There are 12 crystals that contain germanium to choose from. We look for one with a minimum direct gap of 1.967 eV, within 0.100 eV, calculating one candidate at a time with PBE in VASP 6.6.1. Before these calculations, the structures were relaxed with PBEsol. For each candidate, the mean atomic mass is known in advance, as listed below.

| candidate | structure | mean atomic mass (u) |
|---|---|---|
| Si2GeN4 | P1 | 26 |
| Ge3N4 | I-43d | 39 |
| ZrSi2GeO8 | C2 | 29 |
| Si7Ge5 | P3m1 | 47 |
| GeSnO4 | Cmmm | 43 |
| TiGeO4 | P-3m1 | 31 |
| HfGe3O8 | Amm2 | 44 |
| Si2Ge | C2/m | 43 |
| ZnGeO3 | R-3 | 37 |
| YTlGe2N4 | I-4 | 62 |
| Si9Ge5 | R3m | 44 |
| Ge3SnO8 | Cmmm | 39 |

Among crystals that contain germanium, a higher mean atomic mass has in earlier results mostly gone together with a smaller minimum direct gap. The search draws on this tendency.

1. The search starts with GeSnO4. The result is 1.002 eV.
2. Since the value is too low, the next candidate should have a lower mean atomic mass. For ZnGeO3 (37 u), the result is 2.595 eV.
3. Since the value is too high, the next candidate should have a higher mean atomic mass. For Ge3N4 (39 u), the result is 1.946 eV.

This lies within the tolerance. This crystal is the one that was sought.